The aim is the biaxial strain in the (001) plane giving CoNiSi4 (P4/mmm) a density of 4.953 g/cm³, within 0.008 g/cm³, found by PBEsol calculations in VASP. Results are available solely for -2, -1, 0, +1 and +2 %.

The first run, at 0 %, gives 5.036 g/cm³. The value so far is too high. Since stretching a crystal usually lowers its density, the next run uses +1 %, which gives 4.992 g/cm³. By a straight line through the two latest runs, the target lies at about +1.9 %, so +2 % is next, giving 4.950 g/cm³. This meets the target within the tolerance and concludes the search.